We search for the pressure that brings the minimum direct gap of CuSbSO (R3m) to 1.510 eV, within 0.010 eV, using PBEsol calculations in FLEUR. The calculations use structures relaxed with PBE. Runs can be made at 0, 2, 4 and 8 GPa and at no other settings.

A first run at 0 GPa gives 1.369 eV. With the value of the first run too low at the extreme setting, the search can proceed in one direction only. It continues with 2 GPa, giving 1.445 eV. A straight line through the two latest results meets the target near 3.7 GPa, so 4 GPa is run next. It gives 1.508 eV. The result meets the target of 1.510 eV within tolerance, so the search stops here, after three runs.